# Finding the strain along [001] under uniaxial stress that gives TiRh (P4/mmm) a chosen Fermi velocity

The Fermi velocity of TiRh (P4/mmm) depends on the strain along [001] under uniaxial stress. We look for the strain along [001] under uniaxial stress that gives 3.68 ×10⁵ m/s, within 0.01 ×10⁵ m/s. For this we run r2SCAN calculations in GPAW. Settings in between cannot be run. The allowed settings are -3, -1.5, 0, +1.5 and +3 %.

The first setting tried is 0 %. It yields 3.53 ×10⁵ m/s.

This value is too low. One run does not show which way to go. So we make a second run at +3 %. It gives 3.68 ×10⁵ m/s. The result agrees with 3.68 ×10⁵ m/s within the tolerance. The search ends after two runs.